# Finding the strain along [001] under uniaxial stress at which Si3SnC4 (Amm2) reaches the wanted mean nearest-neighbour distance

We want to know at which strain along [001] under uniaxial stress the mean nearest-neighbour distance of Si3SnC4 (Amm2) comes to 1.936 Å, give or take 0.001 Å. The calculations were done with PET-OMat-S in UPET 0.3.1. Keep in mind that we can run it at 0, +1.5, +3 and +4.5 %, and at no other setting.

I started at 0 %, which gave 1.927 Å.

Up to now the value is too low. It is known that stretching a crystal usually moves its atoms apart. Following that, the search moves on to +3 %, where the result is 1.936 Å. That meets the target within the tolerance, so there was no need to go further. In all, the search used two runs.